We search 12 crystals of space group Pm that contain antimony for a shear modulus of 28.14 GPa, within 0.70 GPa, with one PBEsol calculation in the unnamed plane-wave code per candidate.

From earlier calculations, the candidates have the following formation energies.

| candidate | formation energy (eV/atom) |
|---|---|
| Al4Ga2Sb3As3 | -0.217 |
| Al2Ga4SbN5 | -0.365 |
| Al4Ga2Sb3P3 | -0.238 |
| Al2Ga4SbAs5 | -0.286 |
| Al2In2SbAs3 | -0.221 |
| SbP3 | 0.095 |
| Ga6SbAs2P3 | -0.298 |
| Al3Ga2InSb6 | -0.103 |
| SbAs3 | 0.024 |
| Al6Sb3As2P | -0.257 |
| Al2Ga4SbP5 | -0.350 |
| Ga6Sb3As2P | -0.191 |

Earlier results for crystals of space group Pm that contain antimony show that those with a higher formation energy mostly have a lower shear modulus, which guides the choice. The first candidate, Al2Ga4SbP5, gives 45.17 GPa. Being too high, the result calls for a higher formation energy. Ga6Sb3As2P, with -0.191 eV/atom, gives 35.04 GPa. The straight line through the last two results reaches the target near a formation energy of -0.083 eV/atom. The nearest candidate left is Al3Ga2InSb6 (-0.103 eV/atom), with 27.97 GPa. This result is within tolerance of the target, so this is the crystal sought.